This search concerns TiPtSi (Pnma) and its density. The target is 9.93 g/cm³, with a tolerance of 0.02 g/cm³. The setting to vary is the biaxial strain in the (001) plane, and the runs use PBEsol in VASP 6.6.1. Runs can be carried out at 0, +1, +2 and +3 % and at no other settings.

We begin with a run at 0 %. This gives 10.32 g/cm³. The current value is too high. From physics, stretching a crystal usually lowers its density. The search therefore moves to +1 %. This run gives 10.19 g/cm³.

A straight line through the two latest runs suggests about +3.0 %. The run is made at +3 %, the closest available setting. It gives 9.92 g/cm³. This is within the tolerance of the target. The search stops here.

The table below gives each run in turn. The sequence matches the order of the work.

```
strain (%)  density (g/cm³)
0                     10.32
1                     10.19
3                      9.92
```